### Finding the strain along [001] under uniaxial stress that gives PtMo (Pmma) a target transverse strain

At which strain along [001] under uniaxial stress does the transverse strain of PtMo (Pmma) come to -0.214 %, within 0.020 %? To answer this, LAK calculations are run in VASP 6.6.1 at several settings. Runs are available only at the following settings: -1, -0.5, +0.5 and +1 %.

The first run, at -1 %, gives 0.243 %.

The next setting follows from the fact that a crystal that is stretched in one direction usually shrinks across it. Since the value so far is too high, the run is made at -0.5 %, and the result is 0.120 %.

The last two results define a straight line that reaches the target at about +0.86 %. Since the closest setting available is +1 %, the next run uses it and gives -0.226 %.

With this result inside the tolerance, the workflow stops, having used three runs in total.